The search ran over 8 crystals of space group F-43m, looking for a net spin moment per atom of 1.02 μB within 0.01 μB. Candidates were calculated one after another with revTPSS in VASP. Before any of this, the crystal structures had been relaxed with PBEsol.

Here is the density of states near the Fermi level for each candidate, as known from earlier calculations.

| candidate | DOS within 0.2 eV of the Fermi level (states/eV per atom) |
|---|---|
| MnInNiAu | 0.5 |
| MnInNiPd | 0.6 |
| MnInNiIr | 0.6 |
| NaLaTaFeO6 | 0.4 |
| Fe2NiSi | 0.8 |
| MnCoNiGe | 0.8 |
| MnInNiPt | 0.6 |
| MnNiRhGe | 0.8 |

Earlier results for crystals of space group F-43m showed that those with a higher density of states near the Fermi level mostly had a larger net spin moment per atom. We used that to guide the choice.

Our first calculation was for MnInNiIr and gave a net spin moment per atom of 1.16 μB. Since the result was above the target, we moved to a lower density of states near the Fermi level and took MnInNiAu (0.5 states/eV per atom), which gave 1.04 μB. With the result above the target, we chose NaLaTaFeO6, which had a lower density of states near the Fermi level at 0.4 states/eV per atom, and got 0.10 μB. Here is how this one ended. We were aiming for 1.02 μB, and by then the results and the search rule had narrowed the density of states near the Fermi level to the range from 0.4 states/eV per atom to 0.5 states/eV per atom. None of the candidates still untried fell inside it, so the search stopped. The closest value came from MnInNiAu, with 1.04 μB.